The task: among 10 sulfur-doped crystals, find a crystal with a change in volume per atom of 1.42 %, within 0.20 %. SevenNet with SevenNet-l3i5 calculates one candidate after another.

The table below lists the distance to the site's neighbours of every candidate, taken from earlier calculations.

| candidate | crystal structure | defect | mean distance to neighbours (Å) |
|---|---|---|---|
| LiLa2FeO6 | R-3 | S-doped, cell of 40 atoms | 2.1588 |
| TiAl2O5 | Cmcm | S-doped, cell of 48 atoms | 2.2610 |
| Sr2Ti2Sb2OF2 | I4/mmm | S-doped, cell of 36 atoms | 2.6654 |
| GaCdSbSe | R3m | S-doped, cell of 52 atoms | 2.6049 |
| GaP | wurtzite | S-doped, cell of 36 atoms | 2.4811 |
| Si5GeN8 | I-4 | S-doped, cell of 28 atoms | 2.1469 |
| Zr2AlC | P6_3/mmc | S-doped, cell of 32 atoms | 2.4599 |
| Ga2SbAs | Pmm2 | S-doped, cell of 24 atoms | 2.5299 |
| WP2 | Cmc2_1 | S-doped, cell of 36 atoms | 2.1807 |
| AlGa2In3N6 | Cm | S-doped, cell of 36 atoms | 2.3374 |

The choice follows a trend from earlier results for sulfur-doped crystals: those with a larger distance to the site's neighbours mostly have a smaller change in volume per atom.

Starting with S-doped LiLa2FeO6, we find a change in volume per atom of 4.16 %. Since the value is too high, we choose S-doped AlGa2In3N6, with a larger distance to the site's neighbours of 2.3374 Å. The calculation gives 3.00 %. From a straight line through the last two results, the target corresponds to a distance to the site's neighbours of about 2.5807 Å. Of the crystals left, S-doped GaCdSbSe (2.6049 Å) fits best and returns −0.83 %. A straight line through the last two results puts the target at a distance to the site's neighbours of about 2.4478 Å. Among the crystals left, S-doped Zr2AlC comes nearest with 2.4599 Å, and it gives 1.44 %. That matches the target of 1.42 %, and the search stops after four runs.